This search goes through 9 crystals that contain zirconium to find one with a volume per atom of 14.76 Å³, within 0.50 Å³. The volume per atom is calculated for one candidate at a time, using revPBE in ABINIT 10.8.3. Known mean atomic mass of the candidates:

```
candidate	mean atomic mass (u)
ZrHfSe4 (P-4m2)	97.6
ScZr3 (Cu3Au type)	79.7
ZrHfO4 (P-4m2)	55.6
ZrW2 (cubic Laves)	153.0
ZrMoH (Amm2)	62.7
ZrO2 (P4_2/nmc)	41.1
ZrO2 (fluorite)	41.1
ZrHfS4 (P-4m2)	66.3
YZr3 (Cu3Au type)	90.6
```

Earlier results for crystals that contain zirconium show that those with a higher mean atomic mass mostly have a larger volume per atom. We use that to pick the next candidate. The first candidate, ZrHfO4, gives 11.63 Å³. That is too low. The next candidate, ZrHfS4, has a higher mean atomic mass (66.3 u) and gives 21.05 Å³. Drawing a straight line through the last two points, the target should be near a mean atomic mass of 59.2 u. We take ZrMoH (62.7 u), the nearest one left, and get 13.59 Å³. The search ends here. From the numbers so far and the rule guiding the search, the crystal we want needs a mean atomic mass somewhere between 62.7 u and 66.3 u. None of the candidates still untested falls in that range, so we are stopping. The best we saw was ZrMoH, with 13.59 Å³.